# Screening crystals of space group I4mm by density of states near the Fermi level

We search among 10 crystals of space group I4mm for one with a density of states near the Fermi level of 0.9 states/eV per atom within 0.1 states/eV per atom, computing one candidate at a time with PBEsol in Quantum ESPRESSO. Before these calculations, we relax the crystal structures with PBE.

The following table gives the known mean atomic mass of each candidate:

| candidate | mean atomic mass (u) |
|---|---|
| Hg5Te2SeS2 | 140.12 |
| CoNiCu | 60.39 |
| KLaMoO4 | 48.28 |
| FeCoPt | 103.29 |
| CoNiPd | 74.68 |
| CoNiRuSi6 | 43.02 |
| Zr2NbCN2 | 52.56 |
| Ti2Cu3IrW2 | 105.78 |
| CoNiPt | 104.24 |
| CoNiPtSi6 | 53.47 |

Earlier results indicate that, among crystals of space group I4mm, the density of states near the Fermi level is mostly higher when the mean atomic mass is higher. We let this guide the search.

We start with KLaMoO4. The calculation gives 0.3 states/eV per atom. Too low. Next comes CoNiPt, with a higher mean atomic mass of 104.24 u. We obtain 1.1 states/eV per atom. The result lies above the target. We move to a lower mean atomic mass and choose FeCoPt (103.29 u), which yields 1.0 states/eV per atom. This crystal is the one the search looks for, and the search ends after three runs.